At which share of Se replaced by S does the lattice parameter a of Sc2TeSe2 (R3m) reach 6.7253 Å? A deviation of 0.0100 Å is allowed. The runs use rVV10 in the unnamed plane-wave code. The settings at which a calculation may be performed are restricted to 0, 25, 50, 75 and 100 %.

The search begins at 50 %. There the value is 6.7601 Å.

Too high so far. One point cannot show the trend. The next run is at 100 %, and it gives 6.6513 Å.

A linear estimate from the last two runs points to about 66 %. The run at 75 % is the nearest possible. Its value is 6.7263 Å.

This is within the tolerance. The search ends here.